Which of 12 crystals of space group R-3 has a band gap of 4.71 eV, within 0.10 eV? To answer this, rSCAN calculations in VASP were run for one candidate at a time.

The table below gives the known mean atomic mass of every candidate.

<table>
<tr><th>candidate</th><th>mean atomic mass (u)</th></tr>
<tr><td>Li2MgC2O6</td><td>14</td></tr>
<tr><td>CaSnO3</td><td>41</td></tr>
<tr><td>Mn3WO6</td><td>44</td></tr>
<tr><td>MgAg2C2O6</td><td>33</td></tr>
<tr><td>Y2ScAlO6</td><td>35</td></tr>
<tr><td>SnPbBi2O6</td><td>84</td></tr>
<tr><td>Ti2SnPbO6</td><td>52</td></tr>
<tr><td>Sc2SnPbO6</td><td>51</td></tr>
<tr><td>CaSnB2O6</td><td>28</td></tr>
<tr><td>La2ScAlO6</td><td>45</td></tr>
<tr><td>Al2O3</td><td>20</td></tr>
<tr><td>CdSnO3</td><td>56</td></tr>
</table>

The search drew on earlier results for crystals of space group R-3, in which a higher mean atomic mass mostly coincided with a smaller band gap.

Candidate 1, Al2O3, gave a band gap of 6.94 eV. The result lay above the target. The next candidate, Mn3WO6, had a higher mean atomic mass (44 u) and gave 1.06 eV. From the last two points, a straight line gave about 29 u for the mean atomic mass at the target. CaSnB2O6, with 28 u, was nearest among those left and gave 4.73 eV. After three runs, CaSnB2O6 gave 4.73 eV, meeting the target of 4.71 eV.